# Search among crystals of space group P2/c that contain oxygen for a target density

Among 12 crystals of space group P2/c that contain oxygen, one with a density of 5.949 g/cm³ within 0.200 g/cm³ is sought. PBEsol calculations in VASP treat one candidate at a time. Known values of mean atomic mass for all candidates:

```
candidate  mean atomic mass (u)
TaBi2SbO8                  70.7
ZrSiO4                     30.6
VGaO4                      30.8
MnWO4                      50.5
TiSiO4                     23.3
NbInO4                     45.3
GeSnO4                     42.6
NdTaO4                     64.9
K3SbO4                     37.9
ZnOsO4                     53.3
ScTaO4                     48.3
AlAgW2O8                   52.5
```

Within crystals of space group P2/c that contain oxygen, earlier data link a higher mean atomic mass with a higher density in most cases. This guides the choice, and the rule is not applied beyond crystals of space group P2/c that contain oxygen.

The first candidate is ScTaO4, with a density of 6.917 g/cm³.

This is too high, so a crystal with a lower mean atomic mass is next: GeSnO4, with 42.6 u. It gives 6.704 g/cm³.

The next candidate, K3SbO4, has a lower mean atomic mass of 37.9 u and gives 3.884 g/cm³.

No untried candidate has a mean atomic mass between 37.9 u and 42.6 u, the interval indicated by the search rule and the results obtained. The search stopped after three runs. Closest value: 6.704 g/cm³, for GeSnO4.